### Finding the biaxial strain in the (001) plane at which Al2O3 (C2/m) reaches a given band gap

The task is to determine at which biaxial strain in the (001) plane the band gap of Al2O3 (C2/m) comes to 4.068 eV within 0.040 eV. Each run is a PBE calculation in SIESTA. We are restricted to the settings 0, +1.5, +3 and +4.5 %, and no other runs can be performed.

Starting at +3 %, we find 3.973 eV. The value is below the target. Since one run alone does not show the direction, we try +4.5 % next and obtain 3.740 eV. Since the value moved away from the target, we go to +1.5 % on the other side instead and find 4.186 eV. The search therefore ends without a setting that satisfies the tolerance. Between the neighbouring settings +1.5 % and +3 % the result passes through the target of 4.068 eV, but neither run lands close enough to it. The best we can offer is +3 %, with 3.973 eV. Interpolating linearly between the two results, we would expect to reach the target at about +2.3 %.

The runs discussed so far are gathered here, listed in the order in which they were performed.

| strain (%) | band gap (eV) |
|---|---|
| 3 | 3.973 |
| 4.5 | 3.740 |
| 1.5 | 4.186 |